**Sc2AlInN4 (Pmmm): finding the biaxial strain in the (001) plane that gives the wanted band gap**

Runs with PBE in PySCF 2.15.1 are used to pin down the biaxial strain in the (001) plane at which the band gap of Sc2AlInN4 (Pmmm) equals 0.883 eV, to within 0.005 eV. The set-up allows -1.5, -0.75, 0, +0.75 and +1.5 % only, so any answer has to come from one of these.

First run at 0 %: 0.855 eV. The result falls short of the target, but one run alone says nothing about the direction, so -0.75 % is tried next and gives 0.826 eV. By a linear estimate the target sits at about +0.72 %, so the next run is at the nearest available setting, +0.75 %. Result: 0.881 eV. This meets the target of 0.883 eV to within the tolerance, and the search ends.